Adjusting the biaxial strain in the (001) plane to reach a target volume per atom in CoNi (P4/mmm)

Here it is shown how the biaxial strain in the (001) plane can be found at which the volume per atom of CoNi (P4/mmm) equals 11.08 Å³ to within 0.01 Å³. Each run is a calculation with MACE-MPA-0 in MACE. The choice of settings is limited, since a run can be set up only at -0.75, 0, +0.75 and +1.5 %.

At 0 %, the first run gives 10.92 Å³. So far the result is too low. It is known that stretching a crystal usually gives it more volume. Accordingly, +0.75 % is tried next, and 11.00 Å³ is obtained. A linear estimate from the last two runs puts the target at about +1.50 %. Since the nearest setting that can be used is +1.5 %, the next run is made there. It gives 11.07 Å³. The difference from the target, 11.08 Å³, is now within the tolerance, so the search can be ended.